# Choice of a crystal with a prescribed transverse speed of sound from crystals of two elements

This section looks among 13 crystals of two elements for one whose transverse speed of sound lies within 0.1 km/s of 2.4 km/s. Each candidate was calculated in turn with PET-OMat-S in UPET.

The mean nearest-neighbour distance of each candidate is known from earlier calculations and is listed in the following table.

```
candidate     structure  mean nearest-neighbour distance (Å)
ZrCu          CsCl type                                2.827
ThNi               Pnma                                2.767
ScS           rock salt                                2.611
ThPt5            P6/mmm                                2.776
ErSc            WC type                                3.343
LiBi             P4/mmm                                3.208
HfAl3            I4/mmm                                2.830
HgPt             P4/mmm                                2.909
Ti5Co11            P4mm                                2.476
In2Au      antifluorite                                2.878
SnO2                R32                                1.962
Li5Zr2             R-3m                                2.720
Si7Sn                Pm                                2.390
```

In earlier results for crystals of two elements, those with a larger mean nearest-neighbour distance mostly had a lower transverse speed of sound. I relied on this when choosing the next candidate.

I began with Si7Sn, which gave 4.1 km/s. With the result too high, a larger mean nearest-neighbour distance was called for, and HgPt (2.909 Å) came next, giving 1.4 km/s. From the last two results, a linear estimate pointed to a mean nearest-neighbour distance of about 2.717 Å. Among the remaining candidates, Li5Zr2 was closest, with 2.720 Å, and its result was 2.2 km/s. I estimated the required mean nearest-neighbour distance at about 2.673 Å with a straight line through the last two points. ScS, at 2.611 Å, was the closest match left and gave 3.3 km/s. I found no crystal that meets the target of 2.4 km/s. Judging by the values obtained and by the rule used to choose candidates, the sought crystal would have a mean nearest-neighbour distance from 2.611 Å to 2.720 Å. None of the candidates not yet computed lies in this interval. Of those computed, Li5Zr2 came closest, with 2.2 km/s.